## The biaxial strain in the (111) plane at which RbCl (CsCl type) reaches a target birefringence

Calculations with PBE in Quantum ESPRESSO 7.5 were used to find the biaxial strain in the (111) plane at which RbCl (CsCl type) has a birefringence of 0.009, within 0.001. Only the settings 0, +1, +2 and +3 % can be computed.

At 0 %, the first calculation gave 0.000. The search began at an extreme setting. That run gave a value below the target. All remaining candidates therefore lie on one side. The next run, at +2 %, gives 0.006. A linear estimate from the last two runs places the target near +3.0 %. We used the nearest available setting, +3 %, and obtained 0.009. This meets the tolerance. In total, the search required three runs.